Among 15 crystals of space group P-6m2, we seek one with a maximum zone-centre phonon frequency without LO shift of 635 cm⁻¹ ± 20 cm⁻¹, computing candidates in turn with SevenNet-0 using SevenNet.

Earlier calculations give the bulk modulus of each candidate:

```
candidate    bulk modulus (GPa)
VMnZnAl9                  90.89
VCr2N3                   358.22
LiMn6In3Sb3               64.05
NbRh6Mo                  244.29
NbCo6Mo                  235.34
TiW2CN2                  363.30
AlGaIn2S6                 71.66
TaWCN                    329.93
Mn2BiSb                   49.79
TaW2C3                   333.63
Na6BiSb                   16.92
ZrNb3N4                  305.44
RbHgCO3F                  49.34
TiNb2CN2                 291.35
MnZnAl9W                  93.93
```

Earlier results show that crystals of space group P-6m2 with a higher bulk modulus mostly have a higher maximum zone-centre phonon frequency without LO shift. The selection follows this trend.

For NbCo6Mo, the first candidate, the maximum zone-centre phonon frequency without LO shift is 255 cm⁻¹. The value is too low. TiW2CN2, with a higher bulk modulus (363.30 GPa), gives 723 cm⁻¹. A linear estimate places the target near a bulk modulus of 339.24 GPa. The closest remaining candidate, TaW2C3 at 333.63 GPa, yields 646 cm⁻¹. This crystal meets the target of 635 cm⁻¹, ending the search after three runs.